# Tuning the mean nearest-neighbour distance of ZnO (zinc blende) through the thickness of a film with (110) faces

In this exercise we ask at which thickness of a film with (110) faces the mean nearest-neighbour distance of ZnO (zinc blende) reaches 1.920 Å, within 0.002 Å. We answer the question with PBEsol calculations in VASP. The set of possible settings is fixed: runs can be made at 6.4, 8, 9.7 and 11.3 Å, but not at any other value.

As a starting point we take 9.7 Å, and the result is 1.925 Å. This is too high, and from a single run we cannot tell which way to go, so we make a second run at 6.4 Å. It gives 1.903 Å. Because the target falls between the results for 6.4 Å and 9.7 Å, we move to 8 Å, between these two settings, and get 1.920 Å. The result is within the accepted tolerance, so we can stop.